The task is to find the strain along [001] under uniaxial stress at which W3Si5Ge (Fmm2) has a mean nearest-neighbour distance of 2.583 Å, to within 0.004 Å. The answer is sought through WC calculations in SIESTA. Calculations are available at the following settings only: -3, -2, -1 and 0 %.

At 0 %, the starting point, the result is 2.604 Å. Given that stretching a crystal usually moves its atoms apart, a value that is too high points towards -1 %. The run at that setting gives 2.591 Å. Drawing a straight line through the two latest results gives roughly -1.6 %. The run is made at -2 %, the nearest available, and returns 2.571 Å. Between the adjacent settings -2 % and -1 % the result passes through the target of 2.583 Å, but neither value is within the tolerance. The best available is -1 %, at 2.591 Å. By linear interpolation the target would be reached at about -1.4 %.